Calculations with AM05 in VASP search 11 crystals that contain barium for a volume per atom of 10.828 Å³, within 1.000 Å³, one candidate at a time.

Each candidate's mean atomic mass is known in advance, as the following table shows.

```
candidate,structure,mean atomic mass (u)
Ba2TaBiO6,C2/m,76
Ba3N,P6_3/mcm,106
BaB6,Pm-3m,29
BaC2,I4/mmm,54
Ba2ZrTiSe6,Pmm2,89
Ba2ZrO4,I4/mmm,61
Ba2SnO4,I4/mmm,65
BaPbPBr,Pmm2,114
BaSe3,P-42_1m,94
BaMgAl3,I-4m2,49
BaZrAl2O6,P4/mmm,38
```

Among crystals that contain barium, a higher mean atomic mass mostly goes with a larger volume per atom, as earlier results show. The search uses this to pick candidates. We begin with Ba3N and obtain 43.502 Å³. Too high, so we pick a crystal with a lower mean atomic mass. The choice is BaZrAl2O6, at 38 u, which gives 10.407 Å³. This meets the target of 10.828 Å³, so this crystal is the one sought.